We seek the biaxial strain in the (100) plane at which the band gap of Cs2SnICl5 (I4mm) comes to 1.527 eV, within 0.008 eV. Each run is a calculation with PBE in CP2K. The available runs are limited to -1.5, 0, +1.5 and +3 %.

The search starts at 0 %, where the value is 1.588 eV.
With the value above the target, a probe at -1.5 % follows. It returns 1.526 eV.
With this result the target is met within the tolerance. In total the search took two runs.